Here is a search problem. Which of these 14 crystals that contain barium has a formation energy of -0.6438 eV/atom to within 0.1000 eV/atom? We answer it with the unnamed plane-wave code at the r2SCAN level, one candidate after another. We already know the mean atomic mass of every candidate, as listed below.

| candidate | mean atomic mass (u) |
|---|---|
| Ba3LaBi2 (Immm) | 161.48 |
| Ba3Sr3GaBiO2 (P-4m2) | 98.56 |
| Ba3HfSn2O9 (P4/mmm) | 64.79 |
| Ba2TaInO6 (Fm-3m) | 66.64 |
| Ba2InAsO6 (P4/mmm) | 56.04 |
| Ba3ZrTi2O9 (P4/mmm) | 49.53 |
| Ba2TiSnO6 (P4/mmm) | 53.72 |
| Ba2SrZr3O9 (Pmm2) | 52.00 |
| BaZn3Ga (I4mm) | 80.64 |
| Ba4Zr3TiO12 (P4/mmm) | 53.14 |
| BaIn2 (P4/nmm) | 122.32 |
| BaSc2TiO6 (R32) | 37.11 |
| BaCuSn3 (I4mm) | 111.40 |
| Ba3Ti2TaO9 (P4/mmm) | 55.51 |

For crystals that contain barium, earlier results show the mean atomic mass and the formation energy mostly rising together, so a higher mean atomic mass suggests a higher formation energy. That guides our choice.

As a first try we take Ba2SrZr3O9. The calculated formation energy is -3.5816 eV/atom. This is too low, so a crystal with a higher mean atomic mass is chosen next: BaIn2, with a mean atomic mass of 122.32 u. It gives -0.5954 eV/atom. That is close enough. BaIn2 gives -0.5954 eV/atom, and the target of -0.6438 eV/atom is met after two runs.